## Finding the pressure that gives PbClF (P4/nmm) a set density

For PbClF (P4/nmm), the pressure that gives a density of 7.31 g/cm³, within 0.03 g/cm³, is sought with PBEsol calculations in VASP 6.6.1. The search is limited to runs at 0, 2, 4 and 6 GPa.

At 2 GPa, the result is 7.55 g/cm³. Because pressure raises the density, a value that is too high points to 0 GPa. That setting gives 7.32 g/cm³. That is close enough to 7.31 g/cm³, within tolerance, so no further run is made.